At which biaxial strain in the (001) plane does the in-plane stress of SiGe4 (Imma) reach 3.3 GPa, to within 0.4 GPa? Calculations with PET-OMat-S in UPET can answer that. The calculations can only be run at a fixed set of settings: -3, -1.5, +1.5 and +3 %.

A first calculation is made at -1.5 %. It returns -1.9 GPa.
It is well established that more stretching needs more tensile stress. Given that the current value is too low, +1.5 % is the natural next choice, and it yields 1.6 GPa.
The last two points, joined by a straight line, suggest about +3.0 %. Taking the nearest setting, +3 %, the result is 3.1 GPa.
That is within the tolerance, so the search ends after three runs.